**Search over share of S replaced by Te for a target volume per atom of SnS2 (P4_2/nmc)**

For SnS2 (P4_2/nmc), the share of S replaced by Te is varied until the volume per atom is within 0.800 Å³ of 29.173 Å³. All runs use rVV10 in the unnamed plane-wave code. The data set contains runs at 0, 12.5, 50 and 75 % and at no other settings.

Run 1: 75 %, result 34.840 Å³.

Result of the first run, at an extreme setting: too high. Settings on one side are therefore excluded, and 12.5 % is run next. It gives 27.820 Å³.

The target falls between the values obtained at 12.5 % and 75 %, so the next run is at 50 %. Result: 31.640 Å³.

Between 12.5 % and 50 %, which are neighbours in the set of settings, the result crosses 29.173 Å³ without coming within the tolerance. Closest: 12.5 %, 27.820 Å³. Estimated position of 29.173 Å³ by linear interpolation: about 26 %.